### Screening crystals that contain arsenic for a given minimum direct gap

Target: minimum direct gap = 1.38 eV ± 0.20 eV. Candidates: 9 crystals that contain arsenic. Method: PBE in SIESTA 5.4.2, one candidate per run. Earlier calculations give the following values of mean nearest-neighbour distance for the candidates.

| candidate | structure | mean nearest-neighbour distance (Å) |
|---|---|---|
| In8AsP7 | Cm | 2.5953 |
| NaAsF6 | R-3 | 1.8719 |
| B3Sb2As | I-4m2 | 2.2174 |
| AlGa4As4P | R3m | 2.4655 |
| OsAs2 | Pnnm | 2.4827 |
| Al3Ga2As3P2 | R3m | 2.4409 |
| NaLiAs2F12 | R-3m | 1.8338 |
| BiAsO4 | I4_1/a | 1.8733 |
| LiAsF6 | R-3 | 1.8287 |

In earlier results for crystals that contain arsenic, the minimum direct gap mostly falls as the mean nearest-neighbour distance rises: a larger mean nearest-neighbour distance goes with a smaller minimum direct gap. The candidates are chosen accordingly.

1. Calculation begins with B3Sb2As, which gives 0.95 eV.
2. The result falls short of the target. The next candidate has a smaller mean nearest-neighbour distance: NaAsF6 (1.8719 Å), giving 4.52 eV.
3. The value is above the target, which calls for a larger mean nearest-neighbour distance. BiAsO4, at 1.8733 Å, gives 2.62 eV.

For the target of 1.38 eV, the results so far and the search rule place the mean nearest-neighbour distance of the wanted crystal between 1.8733 Å and 2.2174 Å. None of the untried candidates falls within these bounds. The nearest value found was 0.95 eV, for B3Sb2As.